Searching crystals that contain carbon for a set Fermi velocity

Among 10 crystals that contain carbon, the aim was a Fermi velocity of 7.455 ×10⁵ m/s to within 0.100 ×10⁵ m/s. Each candidate was calculated in turn with LDA+SOC in FLEUR. Before these calculations, the crystal structures were relaxed with PBE. Below is the mean atomic mass of each candidate, which was known before the search.

| candidate | structure | mean atomic mass (u) |
|---|---|---|
| HfNbC2 | P4/mmm | 73.9 |
| TaVC2 | P4/mmm | 64.0 |
| SiC | rock salt | 20.0 |
| GeC | rock salt | 42.3 |
| SnC | rock salt | 65.4 |
| TiNbC2 | P4/mmm | 41.2 |
| ZrNbC2 | P4/mmm | 52.0 |
| HfTaC2 | P4/mmm | 95.9 |
| TiTaC2 | P4/mmm | 63.2 |
| TaNbC2 | P4/mmm | 74.5 |

In earlier results for crystals that contain carbon, the Fermi velocity was mostly higher when the mean atomic mass was higher. The candidates were chosen with this in mind.

The search began with SiC, at 5.017 ×10⁵ m/s.

The value fell short of the target, so we moved to a higher mean atomic mass and took HfNbC2 (73.9 u), which gave 6.787 ×10⁵ m/s.

From a straight line through the two latest results, the target lay near a mean atomic mass of 94.2 u. We took HfTaC2, at 95.9 u, and obtained 7.497 ×10⁵ m/s.

After three runs, HfTaC2 gave 7.497 ×10⁵ m/s and met the target.